For Zn2GeSnO6 (R3), the pressure is sought at which the band gap equals 1.801 eV within 0.030 eV. All runs use PBE in GPAW. Runs exist for 0, 4, 8, 12 and 16 GPa only.

A first calculation at 0 GPa returns 1.649 eV.

Too low a value at the very first setting, which lies at one end of the range, leaves settings on one side only. Of these, 4 GPa is tried next and gives 1.793 eV. With 1.793 eV at 4 GPa, the 1.801 eV target is reached after two runs.